Question: at what biaxial strain in the (110) plane is the volume per atom of Al2Cu (I4/mcm) equal to 14.812 Å³, within 0.020 Å³? Method: r2SCAN calculations with the unnamed plane-wave code. Keep in mind that runs can be done at 0, +1, +2 and +3 % and nowhere in between.

We start at 0 % and get 14.396 Å³.

The current value is too low. Since stretching a crystal usually gives it more volume, we choose +2 %, and the result is 14.737 Å³.

We need to go further in the same direction. At +3 %, the result is 14.856 Å³.

The target 14.812 Å³ falls between the results of the neighbouring settings +2 % and +3 %. Both are outside the tolerance, so no setting succeeds. The nearest is +3 % with 14.856 Å³, and a line through both results crosses the target at roughly +2.6 %.